The aim is to find which of 12 crystals of three elements has a density of 6.124 g/cm³, within 0.200 g/cm³. The density is calculated with r2SCAN in VASP, one candidate at a time.

The mean atomic mass of each candidate is already known:

| candidate | structure | mean atomic mass (u) |
|---|---|---|
| Ga4AsP3 | Pm | 55.84 |
| AlCuIr | Imma | 94.25 |
| Hf2VN3 | P-3m1 | 74.99 |
| LuCuO2 | R-3m | 67.63 |
| LiHg2Si2 | P4/mbm | 92.86 |
| ZnInB4 | Pmmm | 37.24 |
| CaPbF4 | R-3m | 53.88 |
| AlInO3 | R32 | 37.96 |
| LiZnAg2 | P4/mmm | 72.02 |
| HgZnTe2 | P-4m2 | 130.29 |
| InAu2Sb3 | P3m1 | 145.67 |
| NbCo2Pt | Heusler | 101.46 |

In crystals of three elements, earlier results link a higher mean atomic mass mostly to a higher density. This trend guides which candidate comes next.

NbCo2Pt comes first and gives 12.114 g/cm³. The result is too high. Next is ZnInB4, whose mean atomic mass is lower (37.24 u), giving 6.064 g/cm³. The result meets the target of 6.124 g/cm³ within tolerance, and the search ends with this crystal after two runs.